# Pressure as a control on the lattice parameter a of YInN2 (R-3m)

Calculations with PET-MAD-S 1.6+D3(BJ) in UPET are used to determine the pressure at which YInN2 (R-3m) has a lattice parameter a of 3.380 Å, to within 0.002 Å. Calculations are available only at the following settings: 0, 1.5, 3 and 4.5 GPa.

At 0 GPa, the initial run returns 3.394 Å. The current value is too high, and the physics offers a clear guide here: pressure usually shortens the lattice parameters. Following this, the search turns to 3 GPa, where the value is 3.377 Å. Because the target falls between the results at 0 GPa and 3 GPa, the next choice is 1.5 GPa, lying in between, which returns 3.385 Å. No available setting meets the target of 3.380 Å within the tolerance. The results for the neighbouring settings 1.5 GPa and 3 GPa bracket it, but both miss. Of the two, 3 GPa comes closest, giving 3.377 Å, and linear interpolation places the target at roughly 2.4 GPa.